We want to find the biaxial strain in the (110) plane that brings the density of In4CuAg (I422) to 8.70 g/cm³, within 0.01 g/cm³. The density is calculated with PBEsol, using VASP. Runs are possible at -3, -2, -1 and 0 % and at no other setting.

A first run at -3 % gives 8.82 g/cm³. The value so far is too high. Since stretching a crystal usually lowers its density, the next run moves to -2 %, which gives 8.70 g/cm³. That result is close enough to 8.70 g/cm³, and the search stops.